A search of films that contain tin for a specified density of states near the Fermi level

The task was to identify which of 8 films that contain tin has a density of states near the Fermi level of 0.33 states/eV per atom within 0.02 states/eV per atom. The density of states near the Fermi level was computed successively for individual candidates with revPBE in SIESTA. Earlier calculations provide the mean nearest-neighbour distance for all candidates, as summarised below.

```
candidate          crystal structure                     film  mean nearest-neighbour distance (Å)
Ti3Sn3S2O10(010)                   –   10 Å, S at the surface                               2.0556
PdSn4(001)                      Ccce                    9.8 Å                               2.7528
Y2AlSi2Sn(010)                  C2/m                    6.2 Å                               2.7745
Cu2AgSn(010)                  P2_1/m                    6.7 Å                               2.7229
Pt3SnSb2(10-10)                    –  11 Å, Sn at the surface                               2.7683
AuSn4(001)                      Ccce                   10.0 Å                               2.8752
Ti3Sn3Se2O10(010)                  –  10 Å, Se at the surface                               2.0723
SnSb(0001)                         –   7 Å, Sn at the surface                               2.9428
```

The choice of candidates was guided by earlier results for films that contain tin, in which a larger mean nearest-neighbour distance mostly goes with a higher density of states near the Fermi level. We began with Ti3Sn3S2O10(010), for which the density of states near the Fermi level is 0.13 states/eV per atom. Since the result is too low, Ti3Sn3Se2O10(010), whose mean nearest-neighbour distance is larger at 2.0723 Å, was calculated next, giving 0.18 states/eV per atom. With the value below the target, the search moved to Cu2AgSn(010), a crystal with a larger mean nearest-neighbour distance (2.7229 Å), which gives 0.32 states/eV per atom. Thus Cu2AgSn(010), with a result of 0.32 states/eV per atom, fulfils the target of 0.33 states/eV per atom.